**Which of the films that contain magnesium reaches the target surface energy**

Among 11 films that contain magnesium, we look for a surface energy of 2.214 J/m², within 0.080 J/m², and run MACE-MPA-0 in MACE on one candidate at a time. The following table collects the mean nearest-neighbour distance of the candidates, taken from earlier calculations.

| candidate | crystal structure | film | mean nearest-neighbour distance (Å) |
|---|---|---|---|
| MgSe(110) | zinc blende | 10.5 Å | 2.548 |
| MgTi2O5(001) | Cmcm | 10.1 Å | 1.858 |
| Mg2PCl(11-20) | P-6m2 | 11.2 Å | 2.538 |
| MgHg2SeS2(11-20) | P3m1 | 4.3 Å | 2.444 |
| MgZn3Se2S2(11-20) | P3m1 | 10.0 Å | 2.387 |
| Mg4CdS5(11-20) | R3m | 6.1 Å | 2.412 |
| MgSnAs2(110) | I-42d | 8.7 Å | 2.614 |
| MgSn(100) | Pmmn | 8.9 Å | 2.969 |
| MgSiN2(110) | I-42d | 6.5 Å | 1.783 |
| MgPbSeS(11-20) | R3m | 4.0 Å | 2.569 |
| Mg4ZnO5(110) | C2/m | 5.6 Å | 1.954 |

Among films that contain magnesium, a larger mean nearest-neighbour distance mostly goes with a lower surface energy, according to earlier results. The search uses this to pick the next candidate.

Our first calculation, on MgSe(110), returns 0.462 J/m².

The value falls short, so we move to MgSiN2(110), with a smaller mean nearest-neighbour distance of 1.783 Å. It returns 2.220 J/m².

That matches the target of 2.214 J/m², and the search stops after two runs.